Finding a target Fermi velocity for InAg (WC type) by varying the strain along [11-20] under uniaxial stress

Our question is simple to state: what strain along [11-20] under uniaxial stress brings the Fermi velocity of InAg (WC type) to 10.81 ×10⁵ m/s, to within 0.01 ×10⁵ m/s? Calculations with LDA+SOC in GPAW 26.7.0 will tell us. The structures used here were relaxed beforehand with PBE, another method. Runs are available at 0, +0.75, +1.5 and +2.25 % and at no other settings.

To begin, we try 0 %. The result is 10.87 ×10⁵ m/s. The value from the first run, made at the end of the range, is too high. The remaining settings all lie on one side, so +1.5 % comes next. It yields 10.76 ×10⁵ m/s.

A linear estimate from the last two runs points to about +0.82 %. The nearest setting available is +0.75 %, and there the result is 10.81 ×10⁵ m/s. That result is close enough to 10.81 ×10⁵ m/s, and we can stop.